### Solution: choosing the biaxial strain in the (0001) plane that gives Zr2Hf3C2N3 (R3m) its wanted density

The task is to find the biaxial strain in the (0001) plane at which Zr2Hf3C2N3 (R3m) has a density of 10.64 g/cm³, within 0.02 g/cm³. The runs use PW91 in SIESTA. Only the following settings are available: -1.6, -0.8, 0, +0.8 and +1.6 %.

Starting at 0 %, the result is 10.57 g/cm³.

The value so far is too low. Since stretching a crystal usually lowers its density, the next setting is -0.8 %, which gives 10.69 g/cm³. The target of 10.64 g/cm³ lies between the results for -0.8 % and 0 %, which are neighbouring settings, but neither result is within the tolerance. The closest is -0.8 %, with 10.69 g/cm³. A straight line between the two results reaches the target at about -0.47 %.